The question was at which pressure the density of AlBN2 (P-6m2) would come to 2.398 g/cm³, with a tolerance of 0.020 g/cm³. Calculations with rVV10 in the unnamed plane-wave code were used to answer it. The available settings were 0, 2, 4 and 6 GPa, and no runs were made at other values.

A first run was made at 0 GPa. It gave 2.165 g/cm³. The value at that point was too low. Since pressure raises the density, the next run used 4 GPa, which gave 2.402 g/cm³.

This was within the tolerance, and the search ended there. From interpolation between the runs, the setting for exactly 2.398 g/cm³ was estimated at about 3.93 GPa.